This entry records the search for the share of P replaced by As at which the entropy at 298 K of LiZnP (half-Heusler) reaches 28.77 J/(K·mol of atoms), within 0.30 J/(K·mol of atoms). Each run is a PET-OMAD-S calculation performed in UPET 0.3.1. Calculations are available only at the following settings: 0, 25, 50, 75 and 100 %.

The search begins at 0 %, where the result is 24.56 J/(K·mol of atoms). At the extreme setting used first, the value was too low. This leaves only the settings on one side to be tried. The run at 50 % gives 27.37 J/(K·mol of atoms). The straight line defined by the last two runs meets the target at approximately 75 %. The next run is therefore made at 75 %, the nearest available setting, giving 28.72 J/(K·mol of atoms). With this result inside the tolerance, the search is complete after three runs.